The question was at which pressure the lattice parameter a of LiGe2BiO6 (P4/mmm) comes to 3.702 Å, within 0.004 Å. We answered it with PBE calculations in the unnamed code. Only the settings 0, 3, 6, 9 and 12 GPa can be computed.

A first calculation at 9 GPa yielded 3.715 Å. So far the result is too high. It is known that pressure usually shortens the lattice parameters. The search therefore moves to 12 GPa. There the value is 3.699 Å. This lies within the tolerance of the target value. No further runs are needed. From interpolation between the runs, exactly 3.702 Å corresponds to about 11.44 GPa.